# Finding a crystal with a chosen elastic constant C11 among crystals that contain silicon

We search 12 crystals that contain silicon for an elastic constant C11 of 508 GPa, allowing 20 GPa either way. One candidate at a time, the elastic constant C11 is calculated with optB88-vdW in CP2K 2026.2. Here are the values of volume per atom for the candidates, known from earlier calculations.

| candidate | structure | volume per atom (Å³) |
|---|---|---|
| SiSn | zinc blende | 28.36 |
| SiGe | R-3m | 22.10 |
| SiC | R-3m | 11.09 |
| HgSiBiN | P3m1 | 24.06 |
| SiSe2 | CdI2 type | 22.41 |
| SiGe | P-6m2 | 22.12 |
| HgSiPN | P3m1 | 17.81 |
| SrSiN2 | P4/nmm | 12.95 |
| SiGe | P3m1 | 22.10 |
| SiO2 | CdI2 type | 9.26 |
| CoSi2 | fluorite | 12.94 |
| SiGe | zinc blende | 22.17 |

When choosing among crystals that contain silicon, it helps that a larger volume per atom has mostly gone with a lower elastic constant C11 in earlier results for such crystals. We let this guide the search.

We begin with SiGe (zinc blende), which gives 129 GPa. Too low. The next candidate should have a smaller volume per atom, so we pick SiO2, with 9.26 Å³, and get 506 GPa. So this crystal is the one we were searching for, and we can stop here.